Task: determine the pressure for which the band gap of Zr4HfO10 (Immm) equals 3.43 eV to within 0.01 eV, using optB88-vdW calculations in CP2K. The geometries used here come from relaxations with r2SCAN. Calculations can only be run at the following settings: 0, 3, 6 and 12 GPa.

A first calculation at 6 GPa yields 3.47 eV.

Since the result exceeds the target and one run gives no direction, we next try 0 GPa and obtain 3.40 eV.

Linearly, the target would lie at about 2.6 GPa. The closest setting available is 3 GPa. It gives 3.43 eV.

This is within the tolerance of the target, so the search ends here.